Target: a lattice parameter c of 4.340 Å for Tc (hcp), within 0.003 Å. Setting: pressure. Method: CHGNet 0.3.0 in the chgnet package. For this, the options are 0, 5, 10 and 20 GPa, with nothing outside that list.

Run one is at 0 GPa and comes out at 4.399 Å. So far the result is too high, and pressure usually shortens the lattice parameters. That points to 5 GPa, and the run there gives 4.374 Å. A straight line through the last two runs reaches the target at about 11.8 GPa. The nearest available setting is 10 GPa, which gives 4.359 Å. Drawing a straight line through the last two results puts the target near 16.3 GPa. We run the nearest available setting, 20 GPa, and get 4.340 Å. That is within tolerance of the target, so the search stops here after four runs.